The task is to find which of 12 films that contain arsenic has an ionisation energy of 5.36 eV, within 0.07 eV. The ionisation energy is calculated one candidate at a time with r2SCAN in the unnamed plane-wave code. From earlier calculations, the mean nearest-neighbour distance of each candidate is already known:

```
candidate,crystal structure,film,mean nearest-neighbour distance (Å)
Al2Ga3Sb4As(100),Imm2,6.4 Å,2.596
GaInSbAs(11-20),R3m,8.8 Å,2.569
GaAlAs2(11-20),P3m1,16.0 Å,2.435
Al2GaAs2P(11-20),P3m1,7.9 Å,2.382
SrMg2As2(10-11),P-3m1,6.8 Å,2.723
Ga4SbAsP2(11-20),R3m,10.2 Å,2.392
Al5As2P3(100),Imm2,7.9 Å,2.352
Sr2ZnAsP(110),Cmc2_1,12.2 Å,2.632
AlGa4As5(11-20),R3m,8.0 Å,2.432
BAsO4(100),I-4,6.9 Å,1.488
AlGaAsN(11-20),P3m1,8.8 Å,2.023
Ga6Sb2AsP3(100),C2,18.4 Å,2.418
```

A helpful pattern from earlier work on films that contain arsenic is that those with a larger mean nearest-neighbour distance mostly have a lower ionisation energy. We can use that to decide which candidate to try. Starting with SrMg2As2(10-11), the calculated ionisation energy is 4.01 eV. Too low, so the next choice is a crystal whose mean nearest-neighbour distance is smaller. That is Al2GaAs2P(11-20), at 2.382 Å, and it comes out at 5.61 eV. The last two results, joined by a straight line, reach the target at a mean nearest-neighbour distance near 2.435 Å. GaAlAs2(11-20) is the nearest remaining candidate, at 2.435 Å, and comes out at 5.36 eV. That is close enough to 5.36 eV, so the search stops with this crystal.